**Which biaxial strain in the (110) plane gives the wanted density of states near the Fermi level for TaNbN (P4/nmm)**

The density of states near the Fermi level of TaNbN (P4/nmm) should come to 0.592 states/eV per atom, within 0.007 states/eV per atom. I search over the biaxial strain in the (110) plane, with PBEsol in VASP. I have no settings other than -2, -1, 0, +1 and +2 % to work with.

At 0 % the result is 0.541 states/eV per atom. Too low, direction unknown. I try -2 % and get 0.500 states/eV per atom. The last two points, joined by a straight line, put the target near +2.5 %. Closest available: +2 %. It gives 0.613 states/eV per atom. From a straight line through the last two runs: about +1.3 %. Next run at +1 %, the closest I can use. Result: 0.579 states/eV per atom. Neither +1 % nor +2 % is within the tolerance, although the target falls between their results. Closest: +1 %, giving 0.579 states/eV per atom. Linear interpolation puts 0.592 states/eV per atom at about +1.4 %.

For reference, I list the runs above in chronological order.

\begin{tabular}{lr}
\hline
strain (\%) & DOS within 0.2 eV of the Fermi level (states/eV per atom) \\
\hline
0 & 0.541 \\
-2 & 0.500 \\
2 & 0.613 \\
1 & 0.579 \\
\hline
\end{tabular}